The search covers 10 crystals that contain germanium for a band gap of 2.644 eV ± 0.060 eV. Each candidate is calculated separately with rVV10 in VASP 6.6.1. The calculations used structures previously relaxed with PBE. Known mean atomic mass for all candidates is listed below.

```
candidate,mean atomic mass (u)
SiGe2 (I4/mmm),58
SiGe2 (C2/m),58
Ge3PbSe2S2 (Imm2),81
ZnGeO3 (C2/m),37
Hf3Co3Si2Ge (P-62m),93
SiGe (Iba2),50
NaGeN (P6_3mc),37
GeO2 (P6_222),35
HfSi2GeO8 (I-4m2),36
Ge2Sb2Te5 (Cm),114
```

The choice is guided by earlier results for crystals that contain germanium: where the mean atomic mass is higher, the band gap is mostly smaller.

The first candidate is NaGeN, with a band gap of 1.442 eV. The value is too low. GeO2, whose mean atomic mass is lower at 35 u, gives 2.658 eV. This is close enough to 2.644 eV. The crystal sought has been found after two runs.